Among 11 crystals that contain lutetium, a crystal with a band gap of 2.2 eV within 0.2 eV is sought. The candidates are calculated one after another with PBEsol in SIESTA 5.4.2. The geometries used here had been obtained beforehand by relaxation with r2SCAN.

Each candidate's mean atomic mass, already known, is given in the table below.

```
candidate          mean atomic mass (u)
LuScSi2O7 (C2/c)                     35
Lu2Si2O7 (Fd-3m)                     47
LaLuY2O6 (Cm)                        59
CsLuS2 (R-3m)                        93
LuCdCuAs2 (P3m1)                    100
LaLuAl2O6 (R32)                      46
LaLuIn2O6 (I-42m)                    64
LuYZrTa (Pmm2)                      134
LuAlSi2O7 (C2/c)                     34
LaLuTi2O6 (I-42m)                    51
LuYSi2O7 (C2)                        39
```

The choice of candidates was guided by earlier results for crystals that contain lutetium, according to which those with a higher mean atomic mass mostly show a smaller band gap.

1. A value of 5.0 eV is found for the first candidate, Lu2Si2O7.
2. To lower the result, a crystal with a higher mean atomic mass is selected: CsLuS2 (93 u). Its calculation yields 1.9 eV.
3. This result is too low, so a crystal with a lower mean atomic mass is taken next: LaLuIn2O6, with a mean atomic mass of 64 u. It gives 2.2 eV.

This crystal meets the target within the tolerance and is thus the one being looked for.